This search targets a transverse speed of sound of 2.4 km/s, within 0.1 km/s, among 11 crystals that contain arsenic. Each candidate is calculated separately with PET-OMAD-S in UPET. The following table gives the known mean atomic mass of every candidate.

```
candidate      structure  mean atomic mass (u)
LuAl2InAs4        P4/mmm                  80.4
SnAs           rock salt                  96.8
MgHfAs2             R-3m                  88.2
Al4SbAs2P          I-42m                  51.3
AlAs                Pa-3                  51.0
SrAl2As2        P6_3/mmc                  58.3
NaLaAl2As2            Pm                  61.0
Al4AsP3            I-42m                  34.5
Ga4Cu2AsPSe4        C222                  69.0
Al4Ga3As2P5          R3m                  44.4
Al4Ga3InAs2P6         Cm                  48.0
```

Earlier results for crystals that contain arsenic show that a higher mean atomic mass mostly goes with a lower transverse speed of sound, which guides the choice of candidates. First, AlAs is calculated, yielding 3.1 km/s. The result exceeds the target. We turn to Ga4Cu2AsPSe4, whose mean atomic mass is higher at 69.0 u, and obtain 2.4 km/s. The search concludes with this crystal, which matches the target.